The task: find the strain along [100] under uniaxial stress at which WSiGe (Cm) has a mean nearest-neighbour distance of 2.604 Å, give or take 0.001 Å. Calculations with PBEsol, run in GPAW 26.7.0, will answer it. In this tutorial, the only settings we can run are -1.2, 0, +1.2 and +2.4 %.

As a first run, we take 0 %. This gives 2.617 Å.

So far the value is too high. Since stretching a crystal usually moves its atoms apart, the next setting should lie on the side this points to, so we try -1.2 %. It gives 2.604 Å. This result is close enough to the target of 2.604 Å, and the search stops here after two runs.